The question here is which pressure brings the Fermi velocity of YSe (rock salt) to 8.90 ×10⁵ m/s, within 0.02 ×10⁵ m/s. I ran r2SCAN in GPAW 26.7.0 to find it. The available runs cover 0, 1.5, 3 and 4.5 GPa and nothing in between.

The run at 0 GPa comes out at 8.59 ×10⁵ m/s.

My first run used a setting at one end of the available range, and the value came out too low. That left only the settings on one side. I ran 1.5 GPa next, and it gave 8.75 ×10⁵ m/s.

A linear estimate gives about 2.9 GPa. The nearest available setting is 3 GPa, and there the value is 8.90 ×10⁵ m/s.

This result meets the target within the tolerance, and three runs were enough.

I list the runs below in the same order as I carried them out.

<table>
<tr><th>pressure (GPa)</th><th>mean Fermi velocity (×10⁵ m/s)</th></tr>
<tr><td>0</td><td>8.59</td></tr>
<tr><td>1.5</td><td>8.75</td></tr>
<tr><td>3</td><td>8.90</td></tr>
</table>